# Searching crystals that contain zirconium for a target band gap

Among 10 crystals that contain zirconium, the aim is to find one with a band gap of 2.97 eV, within 0.10 eV, by calculating the band gap with PBE in CP2K for one candidate after another. The crystal structures had been relaxed with PBEsol before these calculations. The table below lists the mean atomic mass, already known, for each candidate.

```json
[
  {"candidate": "KLaZr2O6 (Pmm2)", "mean atomic mass (u)": 46},
  {"candidate": "ScZrPt4 (F-43m)", "mean atomic mass (u)": 153},
  {"candidate": "ZrSiO4 (Pmn2_1)", "mean atomic mass (u)": 31},
  {"candidate": "Zr2GeSnO8 (Pmm2)", "mean atomic mass (u)": 42},
  {"candidate": "ZrTiSe3S (Amm2)", "mean atomic mass (u)": 68},
  {"candidate": "ZrHf2IrSi4 (Pm)", "mean atomic mass (u)": 94},
  {"candidate": "ZrPtSi (Pnma)", "mean atomic mass (u)": 105},
  {"candidate": "SrZr2PbO6 (P4/mmm)", "mean atomic mass (u)": 57},
  {"candidate": "ZrSi2O6 (C2)", "mean atomic mass (u)": 27},
  {"candidate": "ZrAlSiC (P4/mmm)", "mean atomic mass (u)": 40}
]
```

Earlier results for crystals that contain zirconium show that those with a higher mean atomic mass mostly have a smaller band gap, which guides the choice among these candidates.

For ZrTiSe3S, the first candidate, the result is 0.00 eV. Too low a result calls for a lower mean atomic mass, and ZrSiO4, with 31 u, gives 2.54 eV. With the result below the target, ZrSi2O6 is chosen for its lower mean atomic mass of 27 u. It gives 5.34 eV. Taken together, the results so far and the rule guiding the search place the sought crystal at a mean atomic mass between 27 u and 31 u. None of the candidates not yet computed falls in that range, so the search closes after three runs without a match. The nearest value came from ZrSiO4, at 2.54 eV.